# A crystal with the wanted volume per atom, picked from crystals of space group Cmmm

Goal: find which of 14 crystals of space group Cmmm has a volume per atom of 10.923 Å³, within 0.300 Å³. We calculate the volume per atom one candidate at a time with PBE in Quantum ESPRESSO 7.5.

Known mean atomic mass values for the candidates:

```
candidate,mean atomic mass (u)
Sc3AlN4,27.23
TiIrO4,50.68
YRu2ReSi2,88.90
TiNb,70.39
Fe3CoNi2Sn6,88.01
NaLiNb2O6,31.17
FeSnF4,41.76
NbV3O8,31.14
YRh2ReSi2,89.52
BaHfInSi2,97.36
NbW2,153.53
TiNbO4,34.13
TaSi,104.52
TiVSi2,38.74
```

Earlier results for crystals of space group Cmmm show that those with a higher mean atomic mass mostly have a larger volume per atom, which helps pick the next candidate. Run 1 is Fe3CoNi2Sn6, and the volume per atom comes out as 17.853 Å³. Since the value exceeds the target, the next candidate is Sc3AlN4, whose mean atomic mass is lower at 27.23 u. Its result is 10.788 Å³. That settles it: this is the crystal we were looking for.